**Finding a crystal with a target volume per atom among crystals of two elements**

The question is which of 12 crystals of two elements has a volume per atom of 47.48 Å³, within 0.60 Å³. The volume per atom was calculated for one candidate at a time, with PBE+D3(BJ) in VASP 6.6.1.

For guidance, the table gives the known mean atomic mass of every candidate.

| candidate | structure | mean atomic mass (u) |
|---|---|---|
| Ti3Pt | Pm-3n | 85 |
| CdF2 | P6_3mc | 50 |
| SnS | rock salt | 75 |
| MgTl | CsCl type | 114 |
| Ni2Si | P6_3/mmc | 48 |
| MoTe2 | R-3m | 117 |
| AlN | P6_3/mmc | 20 |
| CoH | rock salt | 30 |
| InSe | C2/m | 97 |
| SrO | rock salt | 52 |
| CsI | CsCl type | 130 |
| Mo3Si | Pm-3n | 79 |

For crystals of two elements, previous results indicate that the mean atomic mass and the volume per atom tend to rise together: where the mean atomic mass is higher, the volume per atom is mostly larger as well. This informs the order of candidates. Starting with CoH, the result is 6.13 Å³. Since the result is below the target, I chose a crystal with a higher mean atomic mass, namely CsI (130 u), which gave 47.62 Å³. This crystal is therefore the one that was sought.